Search among 13 crystals of space group Imm2 that contain phosphorus for a band gap of 1.296 eV, tolerance 0.050 eV. Method: PBEsol in ABINIT 10.8.3, one candidate per run. The candidates and their formation energy, as found in earlier calculations, are as follows.

| candidate | formation energy (eV/atom) |
|---|---|
| Ga3As2P | −0.3424 |
| Ga6In2BiAs6P | −0.2049 |
| Ga3AsPN | −0.2231 |
| GaIn2AsP2 | −0.2487 |
| AlIn2AsP2 | −0.3035 |
| Ga2BP3 | −0.2916 |
| B5SbAs2P2 | −0.0466 |
| In2BAsP2 | −0.0627 |
| Ga4InSb3P2 | −0.1566 |
| Al3As2P | −0.4809 |
| Al5AsP4 | −0.5450 |
| In5AsP4 | −0.2017 |
| Al2BP3 | −0.3705 |

The choice follows a trend seen in earlier results. For crystals of space group Imm2 that contain phosphorus, those with a higher formation energy mostly have a smaller band gap.

Start: Al2BP3, with a band gap of 0.713 eV. The result is below target. We move to a lower formation energy and pick Al5AsP4 (−0.5450 eV/atom). Result: 1.296 eV. That matches the target of 1.296 eV. This is the crystal sought.